The aim is to find the thickness of a film with (110) faces that brings the surface energy of InAs (zinc blende) to 0.448 J/m², within 0.001 J/m². This is done by a sequence of calculations with PBE in VASP. The settings open to calculation are restricted to 4.4, 8.7, 13.1 and 17.5 Å.

The starting point is 8.7 Å, for which 0.438 J/m² is found. This value is too low. Since a single run does not show in which direction to proceed, a second run is made at 13.1 Å. It gives 0.446 J/m². The last step went in the right direction but not far enough, so the next run is made at 17.5 Å. It gives 0.448 J/m². With this result the target of 0.448 J/m² is reached within the tolerance, and the search is ended.